We search 14 crystals that contain nickel for a net spin moment per atom of 1.41 μB, within 0.08 μB. Candidates are calculated one by one with r2SCAN in VASP 6.6.1.

The mean nearest-neighbour distance of every candidate is known from earlier calculations. The table lists them.

| candidate | structure | mean nearest-neighbour distance (Å) |
|---|---|---|
| Fe3CoNi5Pt3 | Pmm2 | 2.54 |
| Mn4Fe8CoNi3 | I4mm | 2.47 |
| CoNiO3 | R-3 | 1.88 |
| CoNi2Ir3Si3 | P3m1 | 2.32 |
| MnFeNi4Pt2 | Pmmm | 2.58 |
| Sr2NiTeO6 | I4/m | 2.07 |
| FeNi2Pt | P-3m1 | 2.50 |
| CoNiCuPd | Pmm2 | 2.49 |
| Fe3Co2Ni | P4/mmm | 2.45 |
| CoNi3 | I4/mmm | 2.45 |
| MnNi2Si | Heusler | 2.45 |
| HfNiO3 | R3c | 2.03 |
| ErNiSb | half-Heusler | 2.72 |
| Ni3TeO6 | R3 | 1.97 |

Earlier results for crystals that contain nickel link the two properties: a larger mean nearest-neighbour distance usually means a larger net spin moment per atom. We use this to choose.

1. Starting with FeNi2Pt, we obtain 1.17 μB.
2. The value is too low. Next comes MnFeNi4Pt2, whose mean nearest-neighbour distance is larger, at 2.58 Å. It gives 1.35 μB.

This is the crystal we looked for.